Here it is shown how one of 11 crystals that contain calcium can be found with a formation energy within 0.1000 eV/atom of -0.4718 eV/atom. Each calculation is made with MACE-MPA-0 in MACE and covers a single candidate.

The table below gives the mean nearest-neighbour distance for each candidate, as obtained in earlier calculations.

| candidate | structure | mean nearest-neighbour distance (Å) |
|---|---|---|
| CaCdHg6S8 | P-42m | 2.60 |
| BaCaSO | Cmcm | 2.53 |
| CaLa2SnO6 | P2_1/c | 2.18 |
| BaCaTi2O6 | Pm | 2.03 |
| CaLaTa2O6 | Fm-3m | 2.19 |
| CaTi2ZnO6 | P4/mmm | 2.09 |
| CaLiPb2 | F-43m | 3.35 |
| SrCaZrTiO6 | P4_2/m | 2.11 |
| Ca2ZrPbO6 | P4/mmm | 2.26 |
| CaAlSi | P-6m2 | 2.70 |
| BaCaO2 | P-6m2 | 2.57 |

From earlier results it is known that, for crystals that contain calcium, the formation energy is mostly higher when the mean nearest-neighbour distance is larger. This rule, which is limited to crystals that contain calcium, is followed here.

1. The first candidate is CaLaTa2O6, for which a formation energy of -2.9148 eV/atom is obtained.
2. The value is too low. The next candidate is therefore CaAlSi, whose mean nearest-neighbour distance of 2.70 Å is larger, and -0.3975 eV/atom is found for it.

Since the result is close enough to the target, -0.4718 eV/atom, this crystal is taken as the answer.